In-plane stress of Sr3Fe2O6 (I4/mmm) versus biaxial strain in the (110) plane: search for a target value

Target: an in-plane stress of 3.835 GPa for Sr3Fe2O6 (I4/mmm), within 0.500 GPa. The biaxial strain in the (110) plane is varied, and each run is calculated with rigid-ion Morse in LAMMPS 22 Jul 2025. Calculations are available only at -2.4, -1.2, +1.2 and +2.4 %.

We start at -1.2 % and obtain -3.104 GPa. The current value is too low, and more stretching needs more tensile stress. The search therefore moves to +2.4 %, which yields 5.298 GPa.

Since the target falls between the runs at -1.2 % and +2.4 %, the next run is at +1.2 %, giving 2.792 GPa. None of the available settings meets the target. The results for +1.2 % and +2.4 %, which are neighbours, enclose 3.835 GPa but both lie outside the tolerance. Of the two, +1.2 % is closer, with 2.792 GPa. Linear interpolation gives an estimate of about +1.7 %.